The target is a maximum gap near the Fermi level of 2.31 eV, within 0.10 eV. The candidates are 13 point defects in crystals that contain scandium. Each is calculated in turn with PBEsol in the unnamed code. Each candidate's distance to the site's neighbours was calculated before. The values are listed here.

| candidate | crystal structure | defect | mean distance to neighbours (Å) |
|---|---|---|---|
| SrSc2O4 | Cmcm | K-doped, cell of 42 atoms | 2.5989 |
| ScGaSiGeO7 | P1 | B-doped, cell of 44 atoms | 1.4807 |
| Sc2Ge2O7 | C2/m | Bi-doped, cell of 33 atoms | 2.0902 |
| MgScGaSnN4 | Pm | Si-doped, cell of 32 atoms | 2.5055 |
| YSc2InN4 | I-4m2 | 25% Ti | 2.1991 |
| ScNiSb | half-Heusler | Pt-doped, cell of 48 atoms | 2.6893 |
| Sc2GaInN4 | P2_1/m | Pb-doped, cell of 32 atoms | 2.3225 |
| Sc2AlInO6 | R3 | Si-doped, cell of 40 atoms | 1.8333 |
| ScTaO4 | P2/c | 25% Ir | 1.9669 |
| YScGaN3 | P3m1 | Cd-doped, cell of 24 atoms | 2.3539 |
| Sc2Ge2Te4Se | Cm | Zn-doped, cell of 36 atoms | 2.8973 |
| Sc2GaInO6 | R3 | Sn-doped, cell of 40 atoms | 2.1053 |
| ScInSi2O7 | C2 | Ga-doped, cell of 33 atoms | 1.8276 |

The choice rests on earlier results for point defects in crystals that contain scandium. There, a larger distance to the site's neighbours mostly comes with a smaller maximum gap near the Fermi level. Pb-doped Sc2GaInN4 is calculated first. Its maximum gap near the Fermi level is 0.83 eV. This is too low. So a crystal with a smaller distance to the site's neighbours comes next. That is Si-doped Sc2AlInO6, with a distance to the site's neighbours of 1.8333 Å. It gives 3.33 eV. A straight line through the last two results puts the target at a distance to the site's neighbours of about 2.0329 Å. Among those left, Bi-doped Sc2Ge2O7 comes nearest, at 2.0902 Å. It gives 2.34 eV. This matches the target of 2.31 eV. The crystal sought is found after three runs.